Which of 13 crystals of three elements has a bulk modulus of 152.81 GPa, within 5.00 GPa? To answer this, the candidates are calculated one at a time with PBEsol in VASP 6.6.1. The following table collects known values. It lists the volume per atom of each candidate, as found in earlier calculations.

```
candidate         structure  volume per atom (Å³)
Sr3VO4                Pm-3m                 15.15
AlB3P4                P-4m2                 13.50
CaMoO4               I4_1/a                 12.79
CsHgBr3    cubic perovskite                 34.13
Zn3CdSe8                R-3                 21.16
MgScAu2             Heusler                 18.00
InPO4              I4_1/amd                 11.07
FeNiSb         half-Heusler                 15.95
Sc3InN                Pm-3m                 17.27
In4Sb3As              P-4m2                 32.97
KAuTe              P6_3/mmc                 30.72
NiCuSn               I4/mmm                 14.42
HfTiMo2                P2/m                 16.52
```

For crystals of three elements, a larger volume per atom mostly goes with a lower bulk modulus. The search uses this as a guide.

The first calculation is for AlB3P4. Its bulk modulus is 140.05 GPa.

Since this is too low, InPO4 is chosen next. Its volume per atom, 11.07 Å³, is smaller. It gives 150.08 GPa.

With 150.08 GPa, InPO4 meets the target of 152.81 GPa. In total, two runs were needed.